This page records a search for the share of As replaced by P that brings the formation energy of AlAsO4 (P3_121) to -2.40 eV/atom (tolerance 0.03 eV/atom), using MACE-MPA-0+D3(BJ) as implemented in MACE. The setting may take the values 0, 33.3, 66.7 and 100 % and no others.

The first run, at 100 %, gives -2.84 eV/atom. With the first run at the outermost setting and its value too low, only settings on the opposite side are left to consider. The next run, at 33.3 %, gives -2.39 eV/atom. As this lies within the tolerance around the target value, -2.40 eV/atom, the search stops here after two runs. An interpolation between the runs places the exact target of -2.40 eV/atom near 34.8 %.